The exercise asked at which strain along [100] under uniaxial stress the minimum direct gap of Zr3HfSe8 (C2/m) reached 0.584 eV, within 0.004 eV. Calculations with r2SCAN in VASP were used to answer it. Runs could be carried out only at -1.2, 0, +1.2 and +2.4 %, so the search was restricted to these settings.

The search started with a run at +2.4 %, which gave 0.640 eV. With the first run at the end of the available range and its result too high, every remaining candidate lay on one side. We took +1.2 % next and obtained 0.616 eV.

Treating the last two results as lying on a straight line gave an estimate of about -0.4 %, so the next run was made at 0 %, yielding 0.586 eV. The result was close enough to 0.584 eV, within the tolerance, and the search stopped here.